## Finding the share of Hg replaced by Zn that gives HgS (zinc blende) a chosen mean nearest-neighbour distance

Our goal is a mean nearest-neighbour distance of 2.3361 Å for HgS (zinc blende), within 0.0100 Å, and the setting we can change is the share of Hg replaced by Zn. We find it by running Stillinger-Weber calculations in LAMMPS. The settings available to us are limited to 0, 25, 50, 75 and 100 %, so the search has to stay within these values.

To start, we run the calculation at 50 %. It gives 2.4015 Å.
The result is higher than we want, but one run cannot tell us the direction to take. We therefore make a second run at 0 %, which gives 2.5366 Å.
A linear estimate from the last two runs puts the target at about 74 %. The nearest setting we can use is 75 %, which gives 2.3779 Å.
A straight line through the last two runs reaches the target at about 95 %. The nearest setting available is 100 %, and it gives 2.3408 Å.
This is close enough to the target of 2.3361 Å, so the search ends after four runs.